Calculations at the PBE level in VASP 6.6.1 are used here to find at which biaxial strain in the (001) plane the maximum zone-centre phonon frequency without LO shift of MgZn3O4 (I-42m) equals 524.8 cm⁻¹, within 1.0 cm⁻¹. The available settings are -1.5, -0.75, 0, +0.75 and +1.5 %, and runs at settings in between are not possible.

Starting at 0 %, the calculation gives 520.0 cm⁻¹. Next comes +1.5 %, because the value is too low and one run alone does not tell which way to go. This gives 509.8 cm⁻¹.

Next, -0.75 % is chosen as the setting nearest to -0.71 %, where a straight line through the last two runs meets the target. It gives 525.2 cm⁻¹. The search is complete after three runs, since the value meets the tolerance.